This search looks for the biaxial strain in the (0001) plane that gives LaY (WC type) a density of 5.666 g/cm³, within 0.010 g/cm³. Each run is a calculation with PBEsol in GPAW. The calculations could be run only at 0, +1.2, +2.4 and +3.6 %.

We start at 0 %. The result is 5.765 g/cm³. So far the value is too high. Physics tells us that stretching a crystal usually lowers its density. That points the search toward +1.2 %. The run there gives 5.673 g/cm³. This result is close enough to the target of 5.666 g/cm³. The search is over after two runs.